The task: among 14 crystals of space group P4/mmm, find one with a maximum zone-centre phonon frequency without LO shift of 434.4 cm⁻¹, within 10.0 cm⁻¹. Each candidate is calculated in turn with PET-MAD-S 1.6 in UPET 0.3.1. Each candidate has a known volume per atom. These values come from earlier calculations and are listed below.

| candidate | volume per atom (Å³) |
|---|---|
| CsGeI2Cl | 37.6 |
| TaAl4W | 15.5 |
| LiCu4Bi2P | 21.1 |
| ZrHfB2 | 14.4 |
| VInPb2O6 | 13.0 |
| LiCu4As2P | 18.8 |
| RbBr2Cl | 43.2 |
| ScP2S4Br | 23.7 |
| ScInN2 | 12.0 |
| TaSF2 | 19.3 |
| ZrTiN2 | 11.0 |
| Cs2NaBiF6 | 19.7 |
| K2SnPbCl6 | 34.8 |
| NaInICl | 34.4 |

The choice is guided by earlier results. In crystals of space group P4/mmm, a larger volume per atom mostly comes with a lower maximum zone-centre phonon frequency without LO shift.

First up: LiCu4Bi2P, with a maximum zone-centre phonon frequency without LO shift of 404.4 cm⁻¹. Below target, so the search turns to a smaller volume per atom. TaSF2 has 19.3 Å³ and gives 535.2 cm⁻¹. Above target, so the search turns to a larger volume per atom. Cs2NaBiF6 has 19.7 Å³ and gives 440.8 cm⁻¹. That is close enough to 434.4 cm⁻¹. The search ends after three runs.